## Finding the right mean nearest-neighbour distance among crystals of space group R3m

We search 10 crystals of space group R3m for a mean nearest-neighbour distance of 2.91 Å, within 0.03 Å, calculating one candidate after another with PET-OMAD-S+D3(BJ) as implemented in UPET. The candidates and their known mean atomic mass are as follows.

```
candidate,mean atomic mass (u)
Y2Sc3Al2N7,33
ScAl2GaN4,28
Cd5SeS4,77
Al2In3As5,77
BiSbTe2S,124
BiSb3S6,77
TiSiC2,25
BiSb3Te6,134
Bi2Te2S,141
BiSb3Se6,105
```

Earlier results for crystals of space group R3m show that those with a higher mean atomic mass mostly have a larger mean nearest-neighbour distance, which helps guide the choice here.

Starting with ScAl2GaN4, the calculation gives 2.07 Å. Since the result is below the target, the next candidate should have a higher mean atomic mass. We pick BiSbTe2S (124 u), which gives 2.92 Å. This crystal fits the target of 2.91 Å, which ends the search.